Among 13 crystals of space group Pm-3m, the task is to find one with a Debye temperature of 482 K, within 10 K. Candidates were run with MACE-MPA-0 in MACE, one by one. Earlier calculations give the following values of mean nearest-neighbour distance for the candidates.

```
candidate  mean nearest-neighbour distance (Å)
MgCd3O4                                   2.34
Ba3ZnO                                    2.98
Y3InO                                     2.61
SbO                                       2.34
Cr3GaN                                    2.07
Ca3SnO                                    2.64
Sr4TeS3                                   3.13
Pb4Te3S                                   3.23
CaB6                                      1.85
BaCd3O4                                   2.51
Y3GaO                                     2.55
Li4I3Br                                   2.97
Y3AlO                                     2.58
```

For crystals of space group Pm-3m, previous calculations suggest a simple rule: where the mean nearest-neighbour distance is larger, the Debye temperature is mostly lower. The next candidate is picked accordingly.

The search begins with BaCd3O4, which gives 347 K. Since the value is too low, the next candidate should have a smaller mean nearest-neighbour distance. That is MgCd3O4, at 2.34 Å, and it yields 389 K. Too low, so we looked for a smaller mean nearest-neighbour distance. The choice is Cr3GaN, whose mean nearest-neighbour distance is 2.07 Å, and the result is 486 K. So this is the crystal we were after, and no further candidates need checking.